**Selecting among crystals of 5 elements a crystal with a prescribed band gap**

From 12 crystals of 5 elements, a crystal is to be identified whose band gap is 1.52 eV, within 0.10 eV. The band gap is obtained one candidate at a time from PBE calculations in GPAW 26.7.0.

The following table gives the mean atomic mass of all candidates, as known beforehand.

| candidate | mean atomic mass (u) |
|---|---|
| Ba2ZrHfSO5 (Imma) | 65.64 |
| SiGe3C2S2O2 (P1) | 36.61 |
| BaPbBiSbS6 (Cm) | 86.76 |
| Ta4NbWC2N4 (Imm2) | 90.05 |
| YMn6SiGe2Sn3 (P-6m2) | 72.92 |
| BaZr2TiPb2O9 (P3m1) | 61.74 |
| Sc3Ge2SbTe4Se4 (C222) | 87.73 |
| Fe4NiPdPt2B4 (Amm2) | 68.49 |
| ZrSi4Ge4SnC2 (Pmm2) | 53.07 |
| Cd3HgSb4S8Cl4 (Pm) | 71.16 |
| MgZnGeSnO6 (R3) | 37.70 |
| Hf3Si2Ge2SnO16 (Pmm2) | 46.32 |

Among crystals of 5 elements, the band gap has in earlier results mostly fallen as the mean atomic mass rises, and the search is guided accordingly. Starting with SiGe3C2S2O2, the calculated band gap is 1.78 eV. As the value exceeds the target, the next candidate should have a higher mean atomic mass. This is MgZnGeSnO6, at 37.70 u, which gives 2.20 eV. The rule of thumb fails for MgZnGeSnO6, whose result moved away from the target. The mean atomic mass is thus not decisive on its own, and further candidates are calculated. To lower the result, the search moves to a higher mean atomic mass: ZrSi4Ge4SnC2, with 53.07 u, gives 0.00 eV. The last two results, joined by a straight line, point to a mean atomic mass of about 42.45 u. The nearest candidate left is Hf3Si2Ge2SnO16 (46.32 u), which gives 1.62 eV. The result matches the target of 1.52 eV within the tolerance, so this crystal is the one looked for, found after four runs.